### Searching crystals of three elements for a given Fermi velocity

This section searches 9 crystals of three elements for a Fermi velocity of 2.69 ×10⁵ m/s, with a tolerance of 0.20 ×10⁵ m/s. The calculations use WC in GPAW and proceed candidate by candidate. Before these calculations, the structures were relaxed with PBE. The mean atomic mass of every candidate is already known. The table lists it.

| candidate | structure | mean atomic mass (u) |
|---|---|---|
| In2TeS | R-3m | 97.32 |
| TaNbC2 | P-6m2 | 74.47 |
| Nb2CN | P3m1 | 52.96 |
| ZnPbS2 | P4/mmm | 84.17 |
| WSiC2 | R3m | 58.99 |
| NaTiS2 | R-3m | 33.74 |
| GeSnPb2 | P3m1 | 151.44 |
| FePdRh2 | P4mm | 92.02 |
| Mn2AlGa | Pmmm | 51.65 |

Earlier results for crystals of three elements show that those with a higher mean atomic mass mostly have a higher Fermi velocity. This trend guides the choice of the next candidate. A first calculation for ZnPbS2 gives a Fermi velocity of 7.17 ×10⁵ m/s. Since the value is too high, the next candidate should have a lower mean atomic mass. For NaTiS2 (33.74 u), the result is 2.75 ×10⁵ m/s. This value is close enough to the target of 2.69 ×10⁵ m/s. The search among the crystals ends here.